We want to find the pressure at which ScAlIn4N6 (P3m1) has a volume per atom of 12.97 Å³, allowing a tolerance of 0.07 Å³. The calculations use PBEsol in the unnamed plane-wave code. The calculations are restricted to the following settings: 0, 5, 10, 15 and 20 GPa.

At 0 GPa, the starting point, the result is 14.41 Å³. Because pressure lowers the volume per atom, a result that is too high tells us which side of the range to try next. We therefore choose 5 GPa and obtain 13.96 Å³.

Based on a linear estimate through the last two runs, the target should lie at about 16.0 GPa. At 15 GPa, the nearest available setting, the result is 13.23 Å³. A straight line through the last two runs reaches the target at about 18.6 GPa. The nearest available setting is 20 GPa, which gives 12.93 Å³. This is within the tolerance of the target, so the search ends here.

The table below lists all runs described above, in the order in which they were made.

| pressure (GPa) | volume per atom (Å³) |
|---|---|
| 0 | 14.41 |
| 5 | 13.96 |
| 15 | 13.23 |
| 20 | 12.93 |